This workflow looks for the shear strain between [0001] and [1-100] that brings the minimum optical phonon frequency of NaCrSe2 (R-3m) to 110 cm⁻¹, with a tolerance of 1 cm⁻¹. The calculations use PET-OMat-S in UPET 0.3.1. Calculations are possible at 0, +1.5, +3 and +4.5 %. Settings in between these values are not covered.

Starting at 0 %, the calculation returns 117 cm⁻¹.

Because the first run was made at an extreme setting and came out too high, every remaining choice lies on one side of it. The workflow therefore moves to +1.5 %, and this run returns 110 cm⁻¹.

The search is complete after two runs, because this value is within the tolerance.